The pressure at which YSb (rock salt) reaches the target volume per atom

At which pressure does the volume per atom of YSb (rock salt) reach 27.845 Å³, within 0.080 Å³? Calculations with PBEsol in GPAW are used to find out. No setting other than 0, 1.5, 3 and 4.5 GPa is available for a run.

The first run, at 3 GPa, gives 27.305 Å³. It is established that pressure lowers the volume per atom. With the value so far too low, the search continues at 1.5 GPa. The result is 27.858 Å³. The search ends here, after two runs. The result is within the tolerance.